The question addressed here is which share of Ga replaced by Gd brings the mean nearest-neighbour distance of Ga2O3 (C2/m) to 2.17 Å, to within 0.06 Å, and it is answered by a series of SevenNet-0 calculations with SevenNet 0.13.0. The setup permits computations at 0, 25, 50 and 100 %, and no further settings are included in the series.

The first run, at 25 %, gives 1.92 Å. The first value is below the target, and to learn which direction to take, we perform a second run at 0 %, where the result is 1.89 Å. Because the change took the value further from the target, the search turns to 50 %, on the other side, which yields 2.05 Å. A linear estimate based on the two latest runs puts the target near 88 %. Running at 100 %, the nearest available setting, we obtain 2.33 Å. The target of 2.17 Å is bracketed by the results for 50 % and 100 %, two neighbouring settings, but both remain outside the tolerance. Of the two, 50 % comes closest with 2.05 Å. Linear interpolation suggests that the target would be met at about 71 %.